Which of 9 crystals that contain selenium has an effective electron mass of 0.211 mₑ, within 0.008 mₑ? We calculate the effective electron mass for one candidate at a time with OFR2 in VASP. The table below collects the minimum direct gap of the candidates from earlier calculations.

| candidate | structure | minimum direct gap (eV) |
|---|---|---|
| Sr2CaSe3 | P-3m1 | 3.0 |
| GaCd2AgSe4 | I-42m | 0.6 |
| HgPb2SeS2 | P-3m1 | 0.8 |
| InCd2AgSe4 | I-42m | 0.4 |
| CdSe | zinc blende | 0.7 |
| MgCd2HgSe4 | I-42m | 0.9 |
| CdPb2SeS2 | P-3m1 | 0.9 |
| MgPb2SeS2 | P-3m1 | 1.0 |
| AlCd2AgSe4 | I-42m | 1.0 |

Among crystals that contain selenium, a larger minimum direct gap mostly goes with a larger effective electron mass, according to earlier results. The search uses this to choose among the candidates.

A calculation on InCd2AgSe4 opens the search and returns 0.053 mₑ. The result lies below the target. We move to a larger minimum direct gap and take MgPb2SeS2 (1.0 eV), which yields 0.274 mₑ. A linear estimate from the last two results points to a minimum direct gap near 0.8 eV. The closest remaining candidate is HgPb2SeS2, at 0.8 eV, and it yields 0.209 mₑ. The search therefore ends with this crystal as the one sought.